At which pressure does the entropy at 298 K of GaSb (zinc blende) reach 38.44 J/(K·mol of atoms), within 0.05 J/(K·mol of atoms)? Calculations with PBEsol in VASP answer this. Runs are possible only at 0, 1, 2, 3 and 4 GPa.

The calculation at 0 GPa comes first. It gives 38.73 J/(K·mol of atoms). Run one used an end setting and came out too high. That leaves settings on one side only. Next is 2 GPa, which gives 38.16 J/(K·mol of atoms).

A straight line through the last two runs reaches the target at about 1.0 GPa. The nearest available setting is 1 GPa. It gives 38.41 J/(K·mol of atoms). This is within the tolerance of the target value. We stop here after three runs.